**Screening crystals that contain indium by volume per atom**

Here the search runs over 14 crystals that contain indium. The aim is a volume per atom of 13.91 Å³, within 0.60 Å³, and each candidate is calculated separately with mBEEF in VASP. What we know in advance is the mean atomic mass of each candidate, shown in the table below.

| candidate | structure | mean atomic mass (u) |
|---|---|---|
| InBN2 | P-4m2 | 38 |
| HfInIrRu | F-43m | 147 |
| InAsF6 | R-3 | 38 |
| InCu7 | Fm-3m | 70 |
| ScAlIn2N4 | R3m | 45 |
| InAuSe2 | R-3m | 117 |
| InAu3 | Cu3Au type | 176 |
| Al2In4As5P | P3m1 | 77 |
| KInSe2 | R-3m | 78 |
| In2AgAu2 | P-3m1 | 146 |
| AlIn3N4 | P-43m | 53 |
| InCu3 | Cu3Au type | 76 |
| Na4InBH8Cl2O8 | P-4m2 | 18 |
| ScIn3N4 | P-43m | 56 |

In earlier results for crystals that contain indium, the crystals whose mean atomic mass is higher mostly have a volume per atom that is larger. This trend guides the choice.

Starting with ScAlIn2N4, we find a volume per atom of 11.22 Å³. The value falls short, so we pick InCu3, whose mean atomic mass is higher at 76 u. It yields 13.54 Å³. This crystal is therefore the one we were looking for.